Ba2LaRuO6 (R-3): finding the pressure that gives the wanted lattice parameter c

At what pressure does the lattice parameter c of Ba2LaRuO6 (R-3) reach 14.5935 Å, within 0.0200 Å? We answer this with PET-OMat-S+D3(BJ) calculations in UPET. Pick from 0, 2.5, 5 and 10 GPa. Those are the only settings we can run.

First run: at 5 GPa, we get 14.4991 Å. With the value too low, we look to what we know: pressure usually shortens the lattice parameters. This points to 0 GPa, which gives 14.7160 Å. Draw a straight line through the last two results. It hits the target near 2.8 GPa. We run at 2.5 GPa, the closest setting we have, and get 14.6036 Å. This is close enough to the target of 14.5935 Å, and we stop after three runs.